The aim is to find the biaxial strain in the (010) plane that gives CO2 (Ima2) an in-plane stress of −6.2 GPa, within 0.6 GPa. This is worked out with a series of calculations using MACE-MPA-0 in MACE. Runs are possible at -2, -1, +1 and +2 %, and at no other settings.

We start at +2 % and get 5.4 GPa. Physics gives a clear hint here, since more stretching needs more tensile stress. As the value so far is too high, the next step is +1 %, which yields 2.8 GPa. A linear estimate from the last two runs points to about −2.5 %. The nearest setting we can use is −2 %, and it gives −6.2 GPa. That is within the tolerance, so the search ends here after three runs.